Which of 9 crystals of two elements has a melting point of 1158 K, within 20 K? The melting point is calculated with PBEsol in VASP, one candidate at a time. Melting was simulated with a machine-learned potential, and the result corrected to PBEsol.

From earlier calculations we already know the shear modulus of every candidate. These values are collected in the following table.

```
candidate             shear modulus (GPa)
BaS (rock salt)                        26
Ca2Ge (antifluorite)                   25
PtSb (NiAs type)                       36
ScAu2 (I4/mmm)                         54
BaAl4 (I4/mmm)                         34
ZrZn2 (cubic Laves)                    58
ScAl2 (cubic Laves)                    74
PbTe (rock salt)                       27
Rb2Se (antifluorite)                    7
```

We can be guided by a trend seen before in crystals of two elements: those with a higher shear modulus mostly have a higher melting point.

1. We start with BaAl4. The calculation gives 1264 K.
2. We are above the target, so we move to PbTe, with a lower shear modulus of 27 GPa. Its result is 1151 K.

We have found the crystal we were looking for, which ends the search.